Which of 10 crystals that contain tantalum has an elastic constant C11 of 486.2 GPa, within 10.0 GPa? I calculated the elastic constant C11 with PET-OMat-S in UPET 0.3.1, one candidate at a time.

I start from the mean nearest-neighbour distances obtained in earlier calculations, which the table below gives for each candidate.

```
candidate  structure  mean nearest-neighbour distance (Å)
Sc2Ta2Al3     P6/mmm                                 2.73
Zr2TaC      P6_3/mmc                                 2.50
TiTaNbC3        P3m1                                 2.21
Ta3W2C5         R-3m                                 2.20
TaN         P6_3/mmc                                 2.23
La2TaNbN4      P-6m2                                 2.33
TaFe6Si6      P6/mmm                                 2.40
ZrTaCoSi2      I-4m2                                 2.50
TiTaC           P3m1                                 2.16
HfTaNb2C4        R3m                                 2.25
```

For crystals that contain tantalum, earlier results indicate that a larger mean nearest-neighbour distance mostly goes with a smaller value of elastic constant C11, and I chose the candidates with this in mind.

1. My first calculation was for Zr2TaC. The result is 248.3 GPa.
2. The result lies below the target, so the next candidate was TiTaNbC3, with a smaller mean nearest-neighbour distance of 2.21 Å. Its result is 510.9 GPa.
3. The linear estimate from the last two results is a mean nearest-neighbour distance of about 2.24 Å. Among the remaining crystals, HfTaNb2C4 with 2.25 Å is nearest, and its result is 492.6 GPa.

This is the crystal sought, with a value that matches 486.2 GPa within the tolerance.